### Adjusting share of S replaced by Se to reach a chosen volume per atom in LaS (rock salt)

For LaS (rock salt), I searched for the share of S replaced by Se that brings the volume per atom to 28.4 Å³ ± 0.2 Å³. All runs used PET-OMat-S in UPET. My runs are restricted to a fixed set of settings, namely 0, 25, 50, 75 and 100 %.

At 50 %, the first result was 26.9 Å³. With the value too low and only one run done, I chose 100 % as a probe. It gave 28.4 Å³. The result lies within the tolerance of the target, so no further runs are needed.